The share of N replaced by As at which the lattice parameter a of AlN (wurtzite) reaches 4.003 Å, within 0.040 Å, is sought by calculations with PET-OMAD-S in UPET. No settings other than 0, 16.7, 66.7, 83.3 and 100 % were considered in the runs.

The search is started at 83.3 %, which gives 3.843 Å. Too low a value is obtained, so a second run is made at 100 % to establish the direction. The result is 4.007 Å. The target of 4.003 Å is met within the tolerance, and the search is stopped.